Tuning the density of states near the Fermi level of CuO (zinc blende) by share of O replaced by N

At which share of O replaced by N does the density of states near the Fermi level of CuO (zinc blende) reach 1.002 states/eV per atom, within 0.009 states/eV per atom? Calculations with BLYP in VASP answer this. Geometries come from a prior relaxation with r2SCAN. Calculations can be run at 0, 6.25, 12.5 and 25 % only.

First run at 6.25 %: 1.025 states/eV per atom. The result lies above the target, and a single run gives no direction. The run at 0 % gives 1.065 states/eV per atom. The last two runs, joined by a straight line, put the target at about 9.8 %. The run at 12.5 %, nearest available, gives 1.002 states/eV per atom. This meets the target within the tolerance. The search ends after three runs.

The runs, in the order in which they were carried out, are as follows.

```
share replaced (%)	DOS within 0.4 eV of the Fermi level (states/eV per atom)
6.25	1.025
0	1.065
12.5	1.002
```